Selection among crystals that contain tin by volume per atom

We sought, among 9 crystals that contain tin, one with a volume per atom of 18.6 Å³, within 0.1 Å³. The volume per atom was calculated for one candidate at a time, using MACE-MPA-0 in MACE. The table below lists the known mean atomic mass of each candidate.

```
candidate	mean atomic mass (u)
CoSn2 (I4/mcm)	98.78
SrAl2SnO6 (P4/mmm)	35.63
SnC (rock salt)	65.36
CdSn2O5 (Cmcm)	53.73
Co2AgSn (Pmm2)	86.11
Y2MgSnO6 (P4/mmm)	41.68
HfSn3O8 (C222)	55.22
Be2Sn (antifluorite)	45.58
Ba3Zr2SnO9 (P4/mmm)	57.14
```

For crystals that contain tin, earlier results indicate that the volume per atom is mostly larger where the mean atomic mass is higher. This served as a guide in the search. We began with SnC, whose volume per atom comes out as 13.4 Å³. Next, CoSn2 was chosen for its higher mean atomic mass of 98.78 u, since the previous value was too low. It yields 18.6 Å³. Since its value matches the target of 18.6 Å³ within the tolerance, this crystal is the one that was looked for.